This section searches 12 crystals that contain selenium for a band gap of 2.0 eV, within 0.1 eV. Calculations are done individually with CP2K, using PBE+D3(BJ). Structures were taken from a prior relaxation with r2SCAN.

For all candidates the mean atomic mass is available in advance:

```
candidate              mean atomic mass (u)
GaAgSe2 (I-42d)                       83.88
RbNaSe (half-Heusler)                 62.48
Ba3SrH6Se12N2 (P-6)                   61.72
Ba2H3Se6N (P-62m)                     63.79
Cd3Se2S (R3)                          87.87
Rb2Li2SeS (Pmm2)                      49.31
Hg3TeSeS (P3m1)                      140.07
Sr2H3Se6N (P-62m)                     55.51
RbLiSe (half-Heusler)                 57.13
Si3GeSeN4O (P1)                       30.79
RbCuSe (half-Heusler)                 76.00
Cd3Hg2Se2S3 (R3m)                     99.25
```

Earlier results show that band gaps of crystals that contain selenium mostly fall as their mean atomic masses rise. The choice of candidates follows this.

First run: Cd3Se2S, with a band gap of 0.7 eV.

Too low. Moving to a lower mean atomic mass, the next run is RbLiSe (mean atomic mass 57.13 u), with a result of 2.0 eV.

The target is reached with RbLiSe (2.0 eV), after two runs.